For ScInS2 (P6_3/mmc), the question is which thickness of a film with (11-20) faces gives a mean nearest-neighbour distance of 2.610 Å, to within 0.002 Å. It is answered with r2SCAN calculations in the unnamed code. The choice of setting is confined to 3.7, 5.5, 7.3 and 9.2 Å.

At 5.5 Å, the first result is 2.580 Å.

The result falls short of the target. To find the direction, a second run is made at 9.2 Å, which gives 2.610 Å. That meets the target of 2.610 Å within the tolerance, and the search stops after two runs.